The task is to determine the biaxial strain in the (0001) plane at which the density of ZrHfS4 (P-3m1) reaches 4.979 g/cm³, within 0.020 g/cm³. This is addressed by calculations with LDA in SIESTA. Only the following settings can be evaluated: 0, +1.5, +3 and +4.5 %.

The search begins at 0 %, which gives 5.311 g/cm³.

The value so far is too high. Since stretching a crystal usually lowers its density, the next run uses +1.5 %, which gives 5.187 g/cm³.

The linear estimate based on the last two runs is approximately +4.0 %. The closest setting that can be used is +4.5 %, and it yields 4.968 g/cm³.

This meets the tolerance, and the search is complete after three runs.